You wanted to know at which strain along [110] under uniaxial stress GeSn3C2 (I-4m2) has a transverse strain of −0.62 %, to within 0.07 %. I ran PBEsol in GPAW at several settings to find out. Runs are possible at -2, -1, +1 and +2 % and at no setting in between.

Starting at −1 %, the calculation gave 0.35 %.

With the current value too high, and given that a crystal that is stretched in one direction usually shrinks across it, the sensible next step was +2 %. It produced −0.64 %. With that, the target of −0.62 % is met within the tolerance, and the search is done.